We want the pressure at which the volume per atom of ZnCd5SeS5 (P3m1) comes to 25.27 Å³, give or take 0.03 Å³, and we are finding it with PBE in Quantum ESPRESSO. For now, the set of settings we can run is limited to 0, 0.5, 1 and 1.5 GPa.

At 0 GPa, the starting point, the result is 25.73 Å³. So far the result is too high. Since pressure lowers the volume per atom, we moved to 0.5 GPa next, and that gave 25.49 Å³. A straight line through the last two runs reaches the target at about 0.96 GPa. The nearest setting we can use is 1 GPa, which gives 25.26 Å³. This is close enough to the target of 25.27 Å³, and we stop after three runs.

Below is the complete list of runs, kept in the order they were made.

| pressure (GPa) | volume per atom (Å³) |
|---|---|
| 0 | 25.73 |
| 0.5 | 25.49 |
| 1 | 25.26 |